We looked for a maximum atomic spin moment of 3.83 μB, within 0.10 μB, among 16 films with (10-10) faces. One candidate at a time was calculated with PBE in VASP. Earlier calculations provide the mean nearest-neighbour distance for every candidate. These values are given in the following table.

```
candidate       crystal structure                     film  mean nearest-neighbour distance (Å)
Mn3Bi2P(10-10)                  –   11 Å, P at the surface                                2.715
Ni3Pt(10-10)                    –   9 Å, Pt at the surface                                2.471
Co(10-10)                       –  11 Å, Co at the surface                                2.445
FeGe(10-10)                P6/mmm                   10.0 Å                                2.430
MnTe(10-10)             NiAs type                    7.3 Å                                2.758
Ni(10-10)                     hcp                    6.5 Å                                2.422
CrSe(10-10)             NiAs type                    6.5 Å                                2.618
Al2Co(10-10)                P-3m1                    7.1 Å                                2.531
CoPt(10-10)                  R-3m                    5.5 Å                                2.512
CoPd(10-10)                  R-3m                    6.2 Å                                2.486
Ni3Cu(10-10)                    –   9 Å, Cu at the surface                                2.476
CoRh(10-10)             NiAs type                    4.6 Å                                2.476
MnCdTe2(10-10)              P-3m1                    7.3 Å                                2.861
Co2Rh(10-10)            CdI2 type                    4.5 Å                                2.422
FeSe(10-10)             NiAs type                    6.6 Å                                2.407
MnSb(10-10)             NiAs type                    7.1 Å                                2.700
```

The search is guided by a trend seen in earlier results for films with (10-10) faces. In these, a larger mean nearest-neighbour distance is mostly accompanied by a larger maximum atomic spin moment. We started with Ni3Cu(10-10), which gave 0.65 μB. The value was too low. The next candidate, MnCdTe2(10-10), has a larger mean nearest-neighbour distance of 2.861 Å, and it gave 4.14 μB. With the result above the target, we turned to MnTe(10-10), whose mean nearest-neighbour distance of 2.758 Å is smaller. It yielded 3.81 μB. It is therefore the crystal that was looked for. The search required three runs.